# Screening crystals that contain cobalt for a chosen density of states near the Fermi level

Which of 10 crystals that contain cobalt has a density of states near the Fermi level of 0.402 states/eV per atom, within 0.040 states/eV per atom? We calculate the density of states near the Fermi level one candidate at a time with PBE in Quantum ESPRESSO 7.5.

Earlier calculations give the volume per atom of each candidate. They are listed below.

| candidate | volume per atom (Å³) |
|---|---|
| NbCo2Ni (P4/mmm) | 12.63 |
| CoRh (CsCl type) | 13.08 |
| La2AlCo2As (P4mm) | 21.15 |
| Co2PtGe (Heusler) | 13.02 |
| Al3CoAg (R3m) | 15.34 |
| CoAuGe2 (Pmn2_1) | 15.97 |
| FeCo7 (Cmm2) | 10.94 |
| Co2PdSi6 (I4/mmm) | 13.84 |
| CoCu (WC type) | 11.45 |
| VCo3N (Pm-3m) | 10.55 |

Among crystals that contain cobalt, volume per atom and density of states near the Fermi level mostly move in opposite directions: a larger volume per atom tends to mean a lower density of states near the Fermi level. This guides our choice.

First candidate: VCo3N, with 1.083 states/eV per atom. The value is above the target. We move to a larger volume per atom and try CoAuGe2 (15.97 Å³), which gives 0.423 states/eV per atom. That matches 0.402 states/eV per atom. The search ends after two runs.